At which share of S replaced by Te does the mean nearest-neighbour distance of CuInS2 (I-42d) reach 2.365 Å, within 0.010 Å? Calculations with PBEsol in Quantum ESPRESSO are used to answer this question. Calculations are available only at the following settings: 0, 25, 50, 75 and 100 %.

An initial run is made at 0 %, and it gives 2.330 Å. With the extreme setting of the first run giving too low a result, every remaining candidate lay on a single side of it. Of these, 50 % was tried next, and the calculation returned 2.402 Å. A linear estimate from the two most recent results points to roughly 24 %. The closest setting that can be used is 25 %, and it yields 2.367 Å. The value is acceptably close to 2.365 Å, and no further runs are required.